At which biaxial strain in the (0001) plane does the minimum direct gap of Si3Ge3N8 (P-6) reach 4.892 eV, within 0.010 eV? Calculations with HSE06@PBE in GPAW 26.7.0 answer this. Structure relaxation was done separately, with PBEsol. Calculations can be done for -2.25, -1.5, -0.75 and 0 % and for no other setting.

The search begins with a run at 0 %, which gives 4.607 eV.

The first run at an extreme setting gave a value that was too low. This leaves settings on one side only. We therefore try -1.5 %. The result is 4.840 eV.

The last change was in the right direction. It was too small, so -2.25 % comes next. It yields 4.892 eV.

This is within the tolerance of the target, 4.892 eV. The search ends here, after three runs.